The question was at which biaxial strain in the (10-10) plane the minimum direct gap of YScO3 (P6_3/mmc) reached 3.32 eV, within 0.01 eV. It was answered with revPBE calculations in GPAW. The calculations used structures previously relaxed with PBE. Runs were available for -1.2, 0, +1.2 and +2.4 %, and only for these.

A first run was made at +2.4 %. It gave 3.26 eV.

With the first run at the end of the range and its value too low, only one direction was left to search. The run at 0 % followed and returned 3.32 eV.

This was within the tolerance, and the search ended after two runs.